The target is a maximum zone-centre phonon frequency without LO shift of 876 cm⁻¹, within 30 cm⁻¹, and the candidates are 11 crystals that contain niobium. Calculations with SevenNet-0 in SevenNet are run for one candidate after another. Previous calculations have determined the mean nearest-neighbour distance of each candidate. These values are collected in the table below.

| candidate | mean nearest-neighbour distance (Å) |
|---|---|
| NbCrO4 (Imm2) | 1.9040 |
| Sr2NbSbO6 (Pmm2) | 2.0755 |
| Hf2TiNbO8 (P1) | 2.0417 |
| TaNbAs2P2 (Cm) | 2.5408 |
| TaNbAl2Se8 (C2/m) | 2.5241 |
| LiNb2HO6 (R3) | 1.7534 |
| NbCo2Ru (P4/mmm) | 2.6123 |
| KNaNb2O6 (R3m) | 2.0663 |
| K3Nb2BiO9 (P4mm) | 2.2041 |
| ScNbInC (P6_3mc) | 2.4266 |
| Ba2TiNbSe6 (P-3m1) | 2.7900 |

The choice of candidates is guided by earlier results for crystals that contain niobium: there, a larger mean nearest-neighbour distance mostly comes with a lower maximum zone-centre phonon frequency without LO shift.

The first crystal to be calculated is Hf2TiNbO8, and the result is 645 cm⁻¹.

Since the value is too low, a candidate with a smaller mean nearest-neighbour distance is chosen next. This is LiNb2HO6, whose mean nearest-neighbour distance is 1.7534 Å, and its result is 1311 cm⁻¹.

From the last two points, a straight line predicts a mean nearest-neighbour distance of roughly 1.9417 Å. The nearest remaining crystal is NbCrO4, with 1.9040 Å. It yields 862 cm⁻¹.

This crystal is the one that was looked for, so the search ends here.